A wanted maximum zone-centre phonon frequency without LO shift for MgZnO2 (P4/mmm): finding the right strain along [100] under uniaxial stress

In this example, the strain along [100] under uniaxial stress is sought at which the maximum zone-centre phonon frequency without LO shift of MgZnO2 (P4/mmm) reaches 489 cm⁻¹, within 1 cm⁻¹. The question is answered by calculations with PBEsol in VASP. Calculations can be run only at the following settings: -4.5, -3, -1.5 and 0 %.

The search is started at −4.5 %, where 475 cm⁻¹ is obtained.

A value that is too low was found at the first setting, which lies at the edge of the available range. All remaining candidates are on one side of it. −1.5 % is therefore chosen, and the result is 489 cm⁻¹. This is within the tolerance, so the search is complete.